Fe7NiB4 (Amm2): setting the volume per atom by changing the pressure

For Fe7NiB4 (Amm2), the pressure is changed until the volume per atom is 9.00 Å³, within 0.02 Å³. All runs are done with PET-OMat-S in UPET. Only the values 0, 2.5, 5 and 10 GPa can be sampled in the calculations.

At 2.5 GPa, the first run gives 8.91 Å³. The last value was too low. It is known that pressure lowers the volume per atom. This points to 0 GPa as the next setting. The run gave 9.01 Å³. At 0 GPa, the value is 9.01 Å³. This meets the target of 9.00 Å³. The search took two runs. The runs, interpolated, place an exact 9.00 Å³ at about 0.25 GPa.